The task is to find, among 15 crystals that contain silicon, a crystal whose density is 10.84 g/cm³. A deviation of 0.30 g/cm³ is allowed. The calculations use MACE-MPA-0 in MACE 0.3.16, one crystal after another. For every candidate we already know the mean atomic mass. The table gives it.

| candidate | mean atomic mass (u) |
|---|---|
| Ni2Si5 (P4/mmm) | 36.83 |
| Co3NiSiGe (Pm) | 56.03 |
| CoNiRu2Si8 (C2/m) | 45.37 |
| TiTaSi4 (F222) | 56.86 |
| HfSi7C8 (R3m) | 29.45 |
| Si7Ge (R3) | 33.65 |
| Si3GeC2 (P2_1) | 30.15 |
| Si2SnC3 (P3m1) | 35.15 |
| Zn2SiSnN4 (Pc) | 41.70 |
| AlPd2Si2 (P-3m1) | 59.20 |
| ZrHfCo4Si4 (Cmmm) | 61.78 |
| Pt2SiGe (P4/mmm) | 122.72 |
| Hf3Co3SiGe2 (P-6) | 98.40 |
| NbW3Si8 (C2/m) | 72.43 |
| Si6GeC5 (P31m) | 25.10 |

To choose, we look at earlier results for crystals that contain silicon. There, a higher density mostly goes with a higher mean atomic mass.

The first candidate is AlPd2Si2. Its density comes out as 6.29 g/cm³.

Too low. We move to a higher mean atomic mass and choose Pt2SiGe (122.72 u). This gives 12.94 g/cm³.

A straight line through the last two results puts the target at a mean atomic mass of about 102.66 u. Of the crystals left, Hf3Co3SiGe2 comes nearest, with 98.40 u. It gives 10.87 g/cm³.

This crystal is the one we were looking for.